## Finding the biaxial strain in the (110) plane that gives ReWO6 (P4/mmm) a chosen in-plane stress

The aim here is an in-plane stress of -6.483 GPa for ReWO6 (P4/mmm), to within 1.000 GPa, by adjusting the biaxial strain in the (110) plane. Each trial is a calculation with PET-MAD-S 1.6 in UPET. Only the following settings can be computed: -3, -1.5, +1.5 and +3 %.

At +3 %, the starting point, the result is 11.795 GPa.

The value so far is too high. Since more stretching needs more tensile stress, the next setting to try is +1.5 %, on the side this points to. It gives 6.105 GPa.

A straight line through the last two runs reaches the target at about -1.8 %. The nearest available setting is -1.5 %, which gives -6.787 GPa.

The target of -6.483 GPa has now been reached closely enough, and the search finishes after three runs.